Calculations with CHGNet 0.3.0+D3(BJ) in the chgnet package locate the pressure that brings the change in volume per atom of Sc2Ge2O7 (C2/m) to −6.45 %, within 0.30 %. The runs are restricted to 3, 6, 9 and 12 GPa.

The search starts at 3 GPa, with −2.32 %. With the first run at the end of the range already too high, the remaining candidates lie on one side. Of these, 9 GPa comes next and gives −6.61 %. As this lies within the tolerance, no further runs are needed. The search took two runs.